The aim is to find the pressure at which the elastic constant C33 of NaCNO (R3m) reaches 189.85 GPa, to within 5.00 GPa. The elastic constant C33 is calculated with PBEsol in VASP. Calculations are available only at the following settings: 0, 2, 4 and 8 GPa.

The first run, at 0 GPa, gives 94.21 GPa. The first run was made at a setting at one end of the range, and its value was too low, so only settings on one side remain. The next run therefore uses 2 GPa, which gives 119.13 GPa. Drawing a straight line through the last two results gives about 7.7 GPa for the target. The run is made at 8 GPa, the nearest available setting, and yields 188.42 GPa. That is close enough to 189.85 GPa, and no further runs are made. In total three runs were needed.